This section seeks the pressure for which Na2MgC2O6 (R-3) attains a density of 2.902 g/cm³, allowing a deviation of 0.010 g/cm³. The density is calculated with PBE using VASP. Runs were possible at 0, 2.5, 5 and 7.5 GPa only, and the discussion below is confined to these settings.

As a starting point, the calculation at 0 GPa gives 2.644 g/cm³.

At 5 GPa, the calculation gives 2.828 g/cm³. This setting was selected because the preceding value was too low and because pressure raises the density.

From the last two runs, a linear estimate gives about 7.0 GPa. Of the available settings, 7.5 GPa lies closest, and it yields 2.904 g/cm³.

The deviation from the target is within the tolerance. The search is accordingly complete after three runs.